For NbAs (I4_1md), I searched for the strain along [001] under uniaxial stress that sets its volume per atom to 17.209 Å³, within 0.020 Å³, using PBEsol in VASP. The settings available to me were limited to 0, +1.2, +2.4 and +3.6 %.

At 0 %, the result is 17.151 Å³.
So far the value was too low. It is well established that stretching a crystal usually gives it more volume, so the next setting to try was +2.4 %, and it gave 17.331 Å³.
By a straight line through the last two points, the target should lie around +0.8 %. At +1.2 %, the nearest setting, the result is 17.241 Å³.
In the end no setting did the job. 0 % and +1.2 % are neighbours in the range, and the target of 17.209 Å³ lies between their results, but neither lands within the tolerance. The closer of the two is +1.2 %, with 17.241 Å³. A straight line between them would reach the target at about +0.8 %.